For Ag2Te (F-43m), the lattice parameter a should come to 6.55 Å, within 0.01 Å, and the task is to find the pressure that does this. Calculations are made with PET-MAD-S 1.6 in UPET. For reference, the settings that can be run are 0, 0.5, 1 and 2 GPa. Values in between cannot be computed directly.

First run: at 0 GPa, the value is 6.61 Å. The value so far is too high. Since pressure usually shortens the lattice parameters, the next run moves to 0.5 GPa, which gives 6.59 Å. That moved toward the target without reaching it. Going further, to 2 GPa, gives 6.54 Å. The target of 6.55 Å is now met within the tolerance, so the search ends after three runs.